The question was which of 12 crystals that contain sulfur has a density of 7.486 g/cm³, within 0.100 g/cm³. I calculated the density one candidate at a time with PET-OMat-S+D3(BJ) in UPET. Each candidate's mean atomic mass was known in advance:

| candidate | mean atomic mass (u) |
|---|---|
| ZrHfSn3Se5S5 (P3m1) | 79 |
| Ga7InSe7S (P3m1) | 74 |
| Ga3InS4 (Cm) | 57 |
| Hg3TeS2 (P3m1) | 132 |
| CdSnS3 (R-3) | 65 |
| HfSnSe3S (P3m1) | 94 |
| CuBiSCl2 (Cmcm) | 75 |
| Ba3SrS6 (Imm2) | 69 |
| InS (P-6m2) | 73 |
| SnSeS (Pm) | 77 |
| WMo2S6 (Cm) | 63 |
| WMoSe2S2 (P3m1) | 84 |

Earlier results for crystals that contain sulfur show that those with a higher mean atomic mass mostly have a higher density as well, so I used that to guide the choice.

1. I started with SnSeS, which gave 5.231 g/cm³.
2. Since the result was too low, I moved to a crystal with a higher mean atomic mass, Hg3TeS2 (132 u), and got 7.610 g/cm³.
3. With the result too high, WMoSe2S2 came next because of its lower mean atomic mass (84 u). It gave 7.460 g/cm³.

This one fits, and the search ended after three runs.